**Screening crystals that contain oxygen for a given density**

The aim is to find which of 12 crystals that contain oxygen has a density of 7.661 g/cm³, within 0.200 g/cm³. The density is calculated for one candidate at a time with r2SCAN in the unnamed plane-wave code. The mean atomic mass of each candidate is already known and is listed below.

```
candidate,structure,mean atomic mass (u)
Pb3O4,P4_2/mbc,98
TiVW2O8,Cm,50
ZrGeO3,P4mm,42
K3NaSe2O8,P-3m1,30
Sr2ZrSnO6,P4/mbm,48
Na5In3O4,P2,44
YBi2BrO4,P4/mmm,81
TiRuO4,P-42_1m,35
Sc2AlInO6,P-6m2,33
NaTaO3,R3c,50
Zn4SiGeO8,I-4,35
ScHfTaO6,P4_2nm,56
```

For crystals that contain oxygen, earlier results indicate that the density is mostly higher when the mean atomic mass is higher. This rule guided the next choice.

The search begins with TiVW2O8, which gives 7.327 g/cm³. The value is under the target. Next is ScHfTaO6, whose mean atomic mass is higher, at 56 u. The result is 7.643 g/cm³. This crystal is therefore the one that was looked for.